The target is a minimum direct gap of 2.29 eV, with a tolerance of 0.09 eV. We compute candidates from 11 crystals of space group Amm2 one after the other, using LDA in SIESTA. The crystal structures stem from an earlier relaxation with PBEsol.

The mean atomic mass is already known for every candidate. The table lists it:

<table>
<tr><th>candidate</th><th>mean atomic mass (u)</th></tr>
<tr><td>SiSn</td><td>73.40</td></tr>
<tr><td>BaSrZn2S2O2</td><td>56.48</td></tr>
<tr><td>BaTiO3</td><td>46.64</td></tr>
<tr><td>TaPb2AsO6</td><td>76.63</td></tr>
<tr><td>Li4TaAlO6</td><td>27.64</td></tr>
<tr><td>K2TaNbO6</td><td>44.80</td></tr>
<tr><td>Ba2ZrGeO6</td><td>53.45</td></tr>
<tr><td>Ba2TaBiO6</td><td>76.06</td></tr>
<tr><td>Hf3SnO8</td><td>65.18</td></tr>
<tr><td>Sr2ZrGeO6</td><td>43.51</td></tr>
<tr><td>Hf3TiO8</td><td>59.28</td></tr>
</table>

Among crystals of space group Amm2, a higher mean atomic mass has mostly gone together with a smaller minimum direct gap in earlier results, and the search makes use of this.

The search opens with SiSn. Its minimum direct gap is 0.27 eV. Since the result is too low, we go to a lower mean atomic mass: Sr2ZrGeO6, at 43.51 u, gives 2.55 eV. Drawing a straight line through the last two results, we expect the target at a mean atomic mass of about 46.92 u. The nearest candidate left is BaTiO3 (46.64 u), which yields 2.46 eV. From a linear estimate through the last two points, the target lies at a mean atomic mass of about 52.55 u. Ba2ZrGeO6, at 53.45 u, comes closest and returns 2.32 eV. This crystal matches the target of 2.29 eV, and the search stops after four runs.